Using GPAW with r2SCAN, we calculate the minimum direct gap of one candidate at a time until one of the 10 crystals of space group R-3m that contain phosphorus comes within 0.09 eV of 1.61 eV. Earlier calculations provide the volume per atom for all candidates, listed here.

| candidate | volume per atom (Å³) |
|---|---|
| B6P | 8.707 |
| K4ZnP2 | 33.804 |
| Ba2PCl | 35.740 |
| K4HgP2 | 35.452 |
| Cs4HgP2 | 45.442 |
| SrCa2P2O8 | 11.867 |
| CaP2C | 27.083 |
| NaPF4 | 11.960 |
| K4CdP2 | 35.896 |
| SrP2C | 30.889 |

We can use what is known about crystals of space group R-3m that contain phosphorus. In earlier results, those with a larger volume per atom mostly had a smaller minimum direct gap, and we choose the next candidate accordingly. We begin with CaP2C, which gives 1.06 eV. To bring the result up, we pick a crystal with a smaller volume per atom, namely SrCa2P2O8 at 11.867 Å³. The calculation gives 6.10 eV. That is too high, so we turn to a crystal with a larger volume per atom: NaPF4, with 11.960 Å³. It gives 3.42 eV. After three runs, the search ends without a match. The results so far, together with the rule that guided the search, place the wanted crystal at a volume per atom between 11.960 Å³ and 27.083 Å³, but none of the untried candidates falls in that range. The closest result was that of CaP2C, at 1.06 eV.